At which pressure does the lattice parameter c of Na2La2SbCl5 (I4/mmm) reach 16.4394 Å, within 0.0700 Å? I answer this with PBE+D3(BJ) calculations in VASP 6.6.1. Only the following settings can be used for a run: 0, 2, 4, 6 and 8 GPa.

The first run, at 0 GPa, gives 17.7785 Å. At this point the result was too high. It is known that pressure usually shortens the lattice parameters, so the next run used 2 GPa and gave 17.1978 Å. The straight line through the last two results crosses the target at about 4.6 GPa. At the nearest setting, 4 GPa, I get 16.8710 Å.

A straight line through the last two runs reaches the target at about 6.6 GPa. The nearest available setting is 6 GPa, which gives 16.6340 Å. A linear estimate from the last two runs puts the target near 7.6 GPa, so I run at 8 GPa, the closest setting available. It gives 16.4444 Å. With that, the target is met and no further runs are needed.